The question is which of 12 crystals with the rock-salt structure reaches a Young's modulus of 109.7 GPa, within 10.0 GPa. Candidates are calculated one after another using AM05 in VASP.

From earlier calculations, mean nearest-neighbour distance for each candidate is as follows.

```
candidate,mean nearest-neighbour distance (Å)
LaN,2.6264
TiP,2.4613
LaS,2.9038
TiN,2.1033
NaBr,2.9997
SnTe,3.1498
LaP,2.9908
SrS,3.0017
ZrC,2.3330
ScN,2.2363
YAs,2.8760
MgS,2.5929
```

Guide for the choice: in earlier results for crystals with the rock-salt structure, mean nearest-neighbour distance and Young's modulus mostly move in opposite directions, a larger mean nearest-neighbour distance with a lower Young's modulus.

The search begins with MgS, whose Young's modulus is 132.1 GPa. That is too high, so the next candidate should have a larger mean nearest-neighbour distance: LaN, with 2.6264 Å, which gives 173.4 GPa. LaN breaks the rule of thumb: its result lies further from the target. The mean nearest-neighbour distance does not settle everything, and the search continues. Since the value is too high, YAs is tried next for its larger mean nearest-neighbour distance of 2.8760 Å. It gives 130.8 GPa. The last two results give a linear estimate of about 2.9996 Å for the mean nearest-neighbour distance. Among the remaining crystals NaBr is closest, at 2.9997 Å. It gives 28.4 GPa. Linear estimate from the last two results: a mean nearest-neighbour distance of about 2.9015 Å. Next is LaS (2.9038 Å), the closest left, with 111.5 GPa. That meets the target of 109.7 GPa: LaS gives 111.5 GPa.